We search for the pressure at which the density of ZnPt (P4/mmm) reaches 15.636 g/cm³ within 0.030 g/cm³, using PBEsol calculations in VASP. The available settings are limited to 0, 2.5, 5 and 7.5 GPa.

We start at 0 GPa and obtain 15.461 g/cm³. So far the result is too low. From physics, pressure raises the density. This points to 5 GPa, and the run gives 15.825 g/cm³. The last two runs define a straight line that meets the target at about 2.4 GPa. We therefore calculate at 2.5 GPa, the nearest option, which gives 15.647 g/cm³. This satisfies the tolerance, and the search concludes.